We want the share of Se replaced by S that brings the lattice parameter a of Mg5TeSe4 (I4/m) to 8.495 Å, to within 0.020 Å. Calculations with PBEsol in VASP are used to find it. Runs are limited to 0, 25, 50, 75 and 100 %, and no other setting can be chosen.

A first run at 0 % yields 8.761 Å. The first run used the setting at one end of the available range, and its result was too high. That leaves only the settings on one side, so the workflow moves on to 50 %, which gives 8.595 Å. From a straight line through the last two points, the target should lie near 80 %. The nearest setting we can use is 75 %, and it gives 8.509 Å. With that, the target is reached within the tolerance and the workflow stops.

Here is the full list of runs, kept in the same order as they were made.

```
share replaced (%)  a (Å)
0                   8.761
50                  8.595
75                  8.509
```